We want the strain along [001] under uniaxial stress at which Zr3HfO8 (P-4m2) has a density of 6.922 g/cm³, give or take 0.010 g/cm³. I used PBE in Quantum ESPRESSO 7.5 to find it. The runs are limited to 0, +1.2, +2.4 and +3.6 %.

The first run, at +2.4 %, gives 6.849 g/cm³. The current value is too low. The relevant fact here is that stretching a crystal usually lowers its density. Following it, the next setting is 0 %. That run gives 6.985 g/cm³.

The linear estimate from the last two runs is about +1.1 %. I used +1.2 %, the closest setting, and got 6.916 g/cm³. That is within the tolerance, so the search stops here.